The target is a shear modulus of 19.71 GPa within 2.00 GPa. Candidates are 9 crystals of two elements, calculated successively with PET-OMAD-S in UPET.

Each candidate's mean nearest-neighbour distance, taken from earlier calculations, is listed in the table.

| candidate | mean nearest-neighbour distance (Å) |
|---|---|
| Nb3V (Fm-3m) | 2.7749 |
| Si15C (Amm2) | 2.2409 |
| In2Pt (antifluorite) | 2.7602 |
| Cd3Au (Cu3Au type) | 2.9982 |
| CrSi2 (P6_422) | 2.4538 |
| ZrCd3 (I4/mmm) | 3.0045 |
| Mg5Cd (C2/m) | 3.0798 |
| TaAl3 (P4/mmm) | 2.8025 |
| Si9Sn (I-4m2) | 2.3822 |

Guided by earlier results, in which crystals of two elements with a larger mean nearest-neighbour distance mostly show a lower shear modulus, the search proceeds accordingly. The calculation begins with ZrCd3 and yields 29.87 GPa. To lower the result, the next candidate has a larger mean nearest-neighbour distance: Mg5Cd at 3.0798 Å, yielding 18.54 GPa. The search stops here: this is the crystal sought.